At which biaxial strain in the (0001) plane does the minimum direct gap of SnS2 (CdI2 type) reach 2.15 eV, within 0.03 eV? This is determined by calculations with HSE06@PBE in GPAW 26.7.0. Relaxation of the structures had been done with PBE+D3(BJ) in advance. The available settings are limited to -1.6, -0.8, 0, +0.8 and +1.6 %.

A first run at 0 % gives 2.57 eV. Above target. To learn the direction, -1.6 % is tried next: 2.71 eV. Moving the other way, to +0.8 %, a value of 2.34 eV is obtained. The linear estimate is about +2.03 %. Nearest setting: +1.6 %. Result: 2.14 eV. This is within the tolerance, and the search ends.

The table below lists each run described above, in the sequence in which it was made.

\begin{tabular}{lr}
\hline
strain (\%) & minimum direct gap (eV) \\
\hline
0 & 2.57 \\
-1.6 & 2.71 \\
0.8 & 2.34 \\
1.6 & 2.14 \\
\hline
\end{tabular}